Target: an effective electron mass of 0.308 mₑ, within 0.010 mₑ, among 10 crystals of three elements. Candidates are calculated sequentially with PBE+D2 in Quantum ESPRESSO 7.5. The geometries used here were obtained from an earlier relaxation with PBE.

Earlier calculations give the following values of band gap for the candidates.

```
candidate	structure	band gap (eV)
Si4SnC5	P3m1	0.619
Sc3InN4	Pm-3m	0.534
Al4Sb3As	Amm2	0.419
CdSiAs2	I-42d	0.370
MgSiAs2	I-42d	1.256
ZnSiAs2	I-42d	0.873
Al4AsP3	Amm2	1.351
Si4GeC5	P3m1	1.486
SiGe5N8	F-43m	1.915
Sr2NF	R-3m	1.466
```

Earlier results for crystals of three elements show that those with a larger band gap mostly have a larger effective electron mass, and this guides the choice of the next candidate.

For the first candidate, SiGe5N8, the result is 0.387 mₑ. Too high. The next choice is Si4GeC5, whose band gap of 1.486 eV is smaller, and it yields 0.370 mₑ. Since the value is too high, Al4AsP3 is tried next because of its smaller band gap of 1.351 eV. Its result is 0.312 mₑ. With this result inside the tolerance, the crystal sought has been found.